Calculations with PET-OMat-S in UPET 0.3.1 were used to determine at which share of Ir replaced by Rh the volume per atom of Co3Ir (P-6m2) came to 12.08 Å³, within 0.01 Å³. Runs could be performed only at 0, 33.3, 66.7 and 100 %.

The first value obtained, at 100 %, was 11.84 Å³. Since the first run was at the limit of the range and gave too low a value, every remaining candidate lay on one side of it. The following run used 66.7 % and returned 11.91 Å³. Continuing in the same direction as the last step, a run at 0 % gave 12.08 Å³. The search was complete after three runs, with 12.08 Å³ at 0 % meeting the target of 12.08 Å³.